### Adjustment of the mean nearest-neighbour distance of ZrTi3Si2Ge2 (Pm) by variation of biaxial strain in the (001) plane

This section determines the biaxial strain in the (001) plane required for ZrTi3Si2Ge2 (Pm) to reach a mean nearest-neighbour distance of 2.5415 Å within 0.0010 Å. All runs were performed in UPET 0.3.1 at the PET-OMat-S level. No settings other than -1.5, -1, -0.5 and 0 % are accessible in the calculations.

Starting at 0 % gave 2.5596 Å. As the result is too high and stretching a crystal usually moves its atoms apart, the search was moved accordingly. With −0.5 %, 2.5520 Å was obtained. A linear estimate from the last two results places the target near −1.19 %. The closest available setting is −1 %, which gave 2.5449 Å. The step was too small. A run further along, at −1.5 %, resulted in 2.5380 Å. No setting meets the target. The target of 2.5415 Å lies between the results for the neighbouring settings −1.5 % and −1 %, but neither is within the tolerance. The closest result, 2.5449 Å, was obtained with −1 %. Linear interpolation between the two results reaches the target at about −1.25 %.